The pressure at which BaGe3SnO9 (P-6c2) reaches a target density

Calculations with PBEsol in VASP were used to find the pressure at which BaGe3SnO9 (P-6c2) has a density of 5.4 g/cm³, within 0.1 g/cm³. Only the settings 0, 4, 8 and 16 GPa can be computed.

At 0 GPa, the first calculation gave 4.8 g/cm³. So far the result is too low. It is known that pressure raises the density. The search therefore moves to 8 GPa. There the value is 5.1 g/cm³. The last two runs define a straight line that meets the target at roughly 16.0 GPa. The nearest setting we could use was 16 GPa, and it gave 5.4 g/cm³. This meets the tolerance. In total, the search required three runs.